For ScCu2 (I4/mmm), the pressure is sought at which the volume per atom equals 13.97 Å³ within a tolerance of 0.05 Å³. The calculations use PBEsol in VASP. At settings other than 0, 2.5, 5 and 10 GPa, no runs could be done.

At 0 GPa, the first calculation yields 14.58 Å³. The current result is too high, and pressure lowers the volume per atom. This fixes the side on which the next setting is chosen. At 2.5 GPa the calculation gives 14.27 Å³.

A straight line fitted through the two latest points meets the target near 4.9 GPa. The closest setting available, 5 GPa, yields 14.00 Å³. The result therefore agrees with the target of 13.97 Å³ within the tolerance, and no further run is needed.